Calculations with PBE in the unnamed plane-wave code are used to search 9 crystals of space group Pbam. The target is a band gap of 2.7 eV, with a tolerance of 0.1 eV. One candidate is calculated at a time.

For every candidate, the mean atomic mass is already known. The table lists it.

```
candidate,mean atomic mass (u)
Ca2PbO4,50
Ca2SnO4,38
Zn2SnO4,45
Nb2Pd3Te8,117
Nb2Pd3Se8,87
Cd2SiO4,45
Nb2Pd3S8,59
Ta2O5,63
Nb2O5,38
```

We draw on earlier results for crystals of space group Pbam. In these, a higher mean atomic mass usually comes with a smaller band gap. The search is guided accordingly. A first calculation, for Cd2SiO4, gives a band gap of 1.0 eV. Too low. We move to a lower mean atomic mass and select Ca2SnO4, with 38 u. There the value is 2.8 eV. This crystal meets the requirement, and the search ends.